The question was at which thickness of a film with (100) faces the band gap of AlInP2 (P-4m2) reaches 0.88 eV, within 0.01 eV. I answered it with LDA calculations in CP2K. All structures had been relaxed beforehand with r2SCAN. Only 6, 10, 14 and 18 Å are available as settings for these runs.

First I tried 18 Å and got 1.00 eV. After the first result came back too high at an end of the range, the search could only go one way. 14 Å was next in line and returned 0.91 eV. That went the right way but not far enough, so I went further, to 6 Å. It gave 0.44 eV. With the target between the values at 6 Å and 14 Å, the next setting was 10 Å, which gave 0.88 eV. Since that falls inside the tolerance, no further runs were needed. In total it took four runs.

The table that follows lists the same runs again, in the order in which they were made.

```
thickness (Å),band gap (eV)
18,1.00
14,0.91
6,0.44
10,0.88
```